Which biaxial strain in the (001) plane gives La2CuPdSb4 (P-4m2) the density we want?

At which biaxial strain in the (001) plane does the density of La2CuPdSb4 (P-4m2) reach 8.13 g/cm³, to within 0.02 g/cm³? Calculations with PBEsol in VASP can answer that. Here the choice is restricted: a run can be set up at -3, -1.5, 0, +1.5 and +3 %, but nowhere else.

The first run, at 0 %, gives 7.95 g/cm³.

It is well established that stretching a crystal usually lowers its density. Given that the current value is too low, −3 % is the natural next choice, and it yields 8.13 g/cm³. That meets the target within the tolerance, so no further runs are needed.